The aim was a lattice parameter c of 9.6908 Å for HfNi2Si2 (I4/mmm), within 0.0040 Å, by varying the pressure. Calculations used PET-OMat-S in UPET. Only 0, 3, 6 and 9 GPa are available as settings for the runs.

The first run, at 0 GPa, gives 9.7516 Å. It is known that pressure usually shortens the lattice parameters. The result so far was too high, so the next setting was 3 GPa. This gave 9.7189 Å. From a straight line through the last two results, the target lies at about 5.6 GPa. At 6 GPa, the closest setting, the value is 9.6891 Å. This lies within the tolerance, which ends the search after three runs.